Here 15 films with (110) faces that contain oxygen are checked one at a time for a band gap of 1.67 eV, to within 0.20 eV, using PBEsol in Quantum ESPRESSO 7.5. Here is the mean nearest-neighbour distance of each candidate, from earlier calculations.

| candidate | crystal structure | film | mean nearest-neighbour distance (Å) |
|---|---|---|---|
| TaRhO4(110) | I4_1md | 9.5 Å | 1.920 |
| Nb4SbO5(110) | – | 10 Å, Sb at the surface | 2.043 |
| NbVO4(110) | I4_1md | 9.4 Å | 1.896 |
| SnO2(110) | rutile | 10.1 Å | 2.028 |
| SiO2(110) | C222_1 | 8.7 Å | 1.620 |
| KTi2AlO6(110) | Amm2 | 6.4 Å | 1.835 |
| CdO(110) | zinc blende | 10.8 Å | 2.146 |
| V2Zn2O7(110) | C2/m | 10.1 Å | 1.767 |
| Ba2LiOsO6(110) | Fm-3m | 8.6 Å | 2.054 |
| SiGeO4(110) | C222_1 | 14.9 Å | 1.646 |
| NiO2(110) | I4/m | 20.0 Å | 1.849 |
| SrO(110) | rock salt | 9.1 Å | 2.443 |
| Zn2GeO4(110) | I-42d | 10.1 Å | 1.795 |
| LaO(110) | rock salt | 7.2 Å | 2.435 |
| MgZnO2(110) | P4/mmm | 6.4 Å | 2.108 |

For films with (110) faces that contain oxygen, the mean nearest-neighbour distance and the band gap have mostly moved in opposite directions in earlier results. So we pick candidates with that in mind.

For Ba2LiOsO6(110), the first candidate, the calculation gives 0.00 eV.

Since the result is too low, we turn to Zn2GeO4(110), which has a smaller mean nearest-neighbour distance (1.795 Å). It gives 1.75 eV.

Found it after two runs. The search ends.